# Finding the share of Te replaced by Se at which ZnTe (zinc blende) reaches a given mean nearest-neighbour distance

This search looked for the share of Te replaced by Se that brought the mean nearest-neighbour distance of ZnTe (zinc blende) to 2.48 Å, with a tolerance of 0.01 Å, using PBEsol in VASP 6.6.1. The set of settings at which runs could be made was restricted to 0, 25, 50, 75 and 100 %.

Starting at 100 %, the calculated value was 2.44 Å.

The first run sat at one end of the range of settings and fell short of the target. With settings left on one side only, 75 % was chosen next. It gave 2.48 Å. The result lay close enough to the target of 2.48 Å, so the search stopped here.